This memo describes a search for the strain along [010] under uniaxial stress at which TiCoSi (Pnma) has a mean nearest-neighbour distance of 2.3876 Å, with a tolerance of 0.0010 Å. The calculations use PBE in GPAW 26.7.0. Only the following settings can be evaluated: -3, -1.5, 0, +1.5 and +3 %.

At 0 %, the initial run gives 2.3968 Å. At this stage the result is too high. It is known that stretching a crystal usually moves its atoms apart. The search therefore moves to -3 %, where the value is 2.3785 Å.

A straight line through the last two runs reaches the target at about -1.5 %. The nearest available setting is -1.5 %, which gives 2.3871 Å. This satisfies the tolerance, and the search is concluded.

All runs discussed in the preceding text are summarized in the table below, in order of execution.

```
strain (%),mean nearest-neighbour distance (Å)
0,2.3968
-3,2.3785
-1.5,2.3871
```